**Setting the maximum zone-centre phonon frequency without LO shift of HfRh3 (Cu3Au type) by adjusting the biaxial strain in the (001) plane**

This page records a search for the biaxial strain in the (001) plane at which the maximum zone-centre phonon frequency without LO shift of HfRh3 (Cu3Au type) comes to 225.5 cm⁻¹, with a tolerance of 1.0 cm⁻¹. All runs use PBEsol in the unnamed code. Any answer must be taken from the settings that can actually be run, which are -3.6, -2.4, -1.2 and 0 %.

At 0 %, the first value obtained is 209.8 cm⁻¹. With the first run at the end of the available range and its result too low, the search can only move one way. Next is -1.2 %, which gives 217.4 cm⁻¹. On a straight line through the two most recent points, the target would be met at about -2.5 %. The closest available setting, -2.4 %, gives 225.8 cm⁻¹. That is within the tolerance, and the search is complete.